Here is a search problem. Which of these 13 crystals that contain iodine has a formation energy of -1.28 eV/atom to within 0.07 eV/atom? We answer it with VASP at the LDA level, one candidate after another.

Here is the mean nearest-neighbour distance of each candidate, taken from earlier calculations.

| candidate | mean nearest-neighbour distance (Å) |
|---|---|
| MgSn2I3Br3 (P-31m) | 2.819 |
| CsCdI2Br (C2) | 3.012 |
| Hg2AsI (R3m) | 2.650 |
| Cs2ICl (R-3m) | 3.478 |
| La2I3Br3 (Amm2) | 3.071 |
| FePb2I6 (Fm-3m) | 2.757 |
| Mg2SnPI3 (P4/mmm) | 2.887 |
| CdI2 (P6_3mc) | 2.947 |
| CsPbIBrCl (Pmmm) | 3.107 |
| Zn4SiIBr3 (P-43m) | 2.636 |
| Os2P2IN (Pc) | 2.114 |
| Tl2IBr (P4/mmm) | 3.302 |
| In2IBr (Cm) | 3.065 |

Earlier results for crystals that contain iodine show that those with a larger mean nearest-neighbour distance mostly have a lower formation energy. We use this to guide the choice.

First up is CsPbIBrCl, with a result of -1.47 eV/atom.

Being below the target, the result points to a smaller mean nearest-neighbour distance. For CsCdI2Br (mean nearest-neighbour distance 3.012 Å), the calculation gave -1.31 eV/atom.

This crystal fits the target, and the search is done.